For Sr2HfTiO6 (Fm-3m), the mean nearest-neighbour distance depends on the biaxial strain in the (111) plane. The aim is to find the setting that gives 2.161 Å within a tolerance of 0.001 Å, and MACE-MPA-0 calculations in MACE 0.3.16 are used for this. The settings at which a calculation may be performed are restricted to 0, +0.8, +1.6 and +2.4 %.

First, the calculation is carried out at 0 %. The result is 2.159 Å. It is known that stretching a crystal usually moves its atoms apart. With the current value too low, the setting is therefore moved to +0.8 %, and 2.161 Å is obtained. The result agrees with the target within the tolerance, so the search is stopped after two runs.